### Screening crystals of three elements for a chosen minimum optical phonon frequency

Which of 14 crystals of three elements has a minimum optical phonon frequency of 48 cm⁻¹, within 5 cm⁻¹? To answer this, we calculate the minimum optical phonon frequency of one candidate after another with PET-OMAD-S in UPET. The bulk modulus of each candidate is known from earlier calculations and is listed in the following table.

```
candidate     structure  bulk modulus (GPa)
ZrTi4N5            I4/m              250.38
Ge3SnSe4             Cm               45.70
TaNb2P3           P-6m2              182.28
LuAlP2             P3m1               67.27
AlCuAg             Imma              111.25
CaAuAs     half-Heusler               67.56
AgInTe2            R-3m               55.30
Si14GeSn          P-42m               82.12
CsBiTe2            R-3m               22.85
GaB3P4            P-43m              135.80
Al6AsN5              Pm              156.73
Sc2GaN3          I4/mmm              204.19
TaAl2Ru          I4/mmm              173.78
ZrRuSb     half-Heusler              130.91
```

The choice is guided by a tendency seen in earlier results for crystals of three elements: a higher bulk modulus mostly goes with a higher minimum optical phonon frequency.

The search starts at ZrRuSb, whose calculated minimum optical phonon frequency is 156 cm⁻¹. Since the value is too high, the next candidate should have a lower bulk modulus. We choose CsBiTe2 (22.85 GPa), which gives 44 cm⁻¹. This meets the requirement, and the search is complete after two runs.